# Search over biaxial strain in the (001) plane for a target density of TiTaSi2 (Cmmm)

I wanted to find the biaxial strain in the (001) plane at which the density of TiTaSi2 (Cmmm) reaches 8.186 g/cm³, within 0.010 g/cm³, using PBEsol calculations in VASP. My runs are restricted to a fixed set of settings, namely -3, -2, -1 and 0 %.

Starting point: 0 %, result 7.941 g/cm³. So far the result is too low. It is known that stretching a crystal usually lowers its density. On that basis I continued with -1 %, which gave 8.022 g/cm³. The linear estimate from the two latest runs is -3.0 %. Taking the nearest setting, -3 %, I obtained 8.183 g/cm³. The result lies within the tolerance of the target, so no further runs are needed.